Tuning the Fermi velocity of TaNbCN (P3m1) by strain along [0001] under uniaxial stress

The question is at which strain along [0001] under uniaxial stress the Fermi velocity of TaNbCN (P3m1) reaches 3.79 ×10⁵ m/s, within 0.01 ×10⁵ m/s. Calculations with PW91 in FLEUR answer it. The crystal structures were relaxed with r2SCAN before these calculations. Runs are available only at -2.4, -1.2, 0, +1.2 and +2.4 %.

Starting at 0 %, the calculation gives 3.76 ×10⁵ m/s. The value is below the target. The direction is not yet known. A second run at +2.4 % gives 3.64 ×10⁵ m/s. The last step went the wrong way. The next run is at −1.2 %, on the other side. It gives 3.81 ×10⁵ m/s. No available setting reaches 3.79 ×10⁵ m/s within the tolerance. The bracketing neighbours are −1.2 % and 0 %. The closest result is 3.81 ×10⁵ m/s, from −1.2 %. A straight line through both results crosses the target at roughly −0.7 %.